## Tuning the band gap of Si (diamond) through the biaxial strain in the (001) plane

Target: a band gap of 0.83 eV for Si (diamond), within 0.01 eV. The biaxial strain in the (001) plane is varied in G0W0@PBE runs with ABINIT. The geometries used here were relaxed with PBEsol beforehand. We can run at -2.4, -1.6, -0.8 and 0 % only.

First run at 0 %: 1.10 eV. Because the first run already sits at the end of the available range and its result is too high, the search continues on the one remaining side with -1.6 %, which yields 0.93 eV. Drawing a straight line through the last two results puts the target near -2.54 %. The closest available setting is -2.4 %, which gives 0.83 eV. This meets the target of 0.83 eV within tolerance, and no further runs are needed.